We want the density of Sn3As4 (P-43m) to be 5.734 g/cm³, within 0.020 g/cm³, and vary the pressure to get there. The calculations use MACE-MPA-0+D3(BJ) in MACE 0.3.16. Possible runs are restricted to the settings 0, 1, 2 and 3 GPa.

Starting at 0 GPa, the value comes out as 5.603 g/cm³. So far the result is too low. From physics we know that pressure raises the density. Following that, the next run is at 2 GPa, which gives 5.845 g/cm³. A linear estimate through the two latest runs points to about 1.1 GPa. Taking the nearest setting, 1 GPa, we obtain 5.726 g/cm³. Since this lies within the tolerance, the setting is accepted and the search ends.